This memo records a search among 11 crystals that contain zirconium for a Fermi velocity of 3.03 ×10⁵ m/s within 0.07 ×10⁵ m/s, calculating one candidate at a time with PBEsol in GPAW. Known volumes per atom of the candidates, from earlier calculations, are as follows.

| candidate | volume per atom (Å³) |
|---|---|
| ZrCu2Pd (P4/mmm) | 14.76 |
| ZrTa2 (I4/mmm) | 19.15 |
| ZrMoN2 (R-3m) | 10.72 |
| ZrTaZnIr (P4mm) | 16.87 |
| ZrTaZnPt (P4mm) | 16.98 |
| YZrPt2 (Amm2) | 19.88 |
| ZrTiCN (P4/mmm) | 10.98 |
| ZrTl (P4/nmm) | 22.82 |
| ZrHfN2 (P-3m1) | 12.06 |
| ZrNi (Cmcm) | 16.12 |
| ZrMoSnC (Pmm2) | 18.63 |

Within crystals that contain zirconium, earlier results link a larger volume per atom to a lower Fermi velocity in most cases. The selection relies on this. Candidate 1: ZrTa2. Result: 3.70 ×10⁵ m/s. The last value is too high. Moving to a larger volume per atom, the next candidate is ZrTl, with 22.82 Å³. It gives 3.09 ×10⁵ m/s. The target of 3.03 ×10⁵ m/s is met by this crystal, and the search stops here.